## Screening crystals that contain gallium by band gap

Calculations in Quantum ESPRESSO 7.5 with PBE give the band gap of one candidate at a time. The search covers 13 crystals that contain gallium. The target is 1.182 eV, within 0.100 eV.

The mean atomic mass of each candidate is already known:

| candidate | structure | mean atomic mass (u) |
|---|---|---|
| AlGa2P3O12 | C2 | 25.1 |
| AlGa2SbAs2 | Cm | 73.0 |
| Ga2BAs3 | P3m1 | 62.5 |
| AlGa4As5 | Cm | 68.0 |
| YScAl2Ga2N6 | Pmm2 | 34.3 |
| GaInO3 | R-3c | 46.5 |
| GaSbN2 | P3m1 | 54.9 |
| Al2GaN3 | Cm | 27.6 |
| Ga4SnO8 | C2/m | 40.4 |
| Al3GaAs2P2 | Fmm2 | 45.3 |
| SrGa2 | P6/mmm | 75.7 |
| GaInSe3 | R-3 | 84.3 |
| GaAlN2 | I-42d | 31.2 |

We can use a trend here. Earlier results for crystals that contain gallium show that the band gap is mostly smaller where the mean atomic mass is higher. This points to the next candidate.

1. For Ga4SnO8, the first candidate, the calculation gives 1.903 eV.
2. Above target, so the search turns to a higher mean atomic mass. GaInO3 has 46.5 u and gives 1.220 eV.

This is within the tolerance. It is the crystal we were looking for.